For NiPdRu6Si4 (Pm), which biaxial strain in the (001) plane gives a mean nearest-neighbour distance of 2.4188 Å, within 0.0010 Å? We answer this with calculations in VASP, using PBE. The choice of settings is limited to -2.25, -1.5, -0.75 and 0 %, and no further values can be calculated.

Starting at 0 %, we obtain 2.4403 Å. The value so far is too high. Since stretching a crystal usually moves its atoms apart, the next setting to try is -0.75 %, which gives 2.4356 Å. That was a move in the right direction, though not a large enough one. Going further, to -1.5 %, gives 2.4279 Å. The last two points, joined by a straight line, reach the target at about -2.39 %. The closest available setting, -2.25 %, gives 2.4190 Å. The value lies inside the tolerance, so the search finishes with four runs.

Below, the runs just described are listed in the order in which they took place.

| strain (%) | mean nearest-neighbour distance (Å) |
|---|---|
| 0 | 2.4403 |
| -0.75 | 2.4356 |
| -1.5 | 2.4279 |
| -2.25 | 2.4190 |